### Searching crystals that contain tin for a wanted band gap

The search covers 10 crystals that contain tin. Target: a band gap of 2.741 eV, within 0.100 eV. Each run is one rSCAN calculation in VASP for one candidate. Before these calculations, the structures had been relaxed with PBEsol. Each candidate has a known mean atomic mass, as follows:

| candidate | structure | mean atomic mass (u) |
|---|---|---|
| K2Mg5Sn3 | I4/mmm | 56 |
| SnPb6Te7 | R-3 | 161 |
| SnPbTeSe | Cm | 133 |
| TaSnS2 | P6_3/mmc | 91 |
| ZrHfSn2O8 | P-1 | 53 |
| AuSn3 | P4/mmm | 138 |
| TiSnPb2O6 | Imm2 | 68 |
| Sr2TiSnO6 | Fm-3m | 44 |
| CaZnSnSe4 | Aem2 | 77 |
| SnPb | CsCl type | 163 |

Among crystals that contain tin, earlier results link mean atomic mass and band gap: those with a higher mean atomic mass mostly have a smaller band gap. This helps us pick.

The first candidate is Sr2TiSnO6. Its band gap comes out at 3.546 eV.

Since the result is too high, we choose a crystal with a higher mean atomic mass. This is TiSnPb2O6, at 68 u. Its result is 3.002 eV.

A straight line through the last two results reaches the target at a mean atomic mass near 80 u. The closest candidate still left is CaZnSnSe4 (77 u), which gives 1.493 eV.

The search ends here without a match. The results so far and the search rule place the wanted mean atomic mass between 68 u and 77 u. No untried candidate falls in that range. The closest result is that of TiSnPb2O6, at 3.002 eV.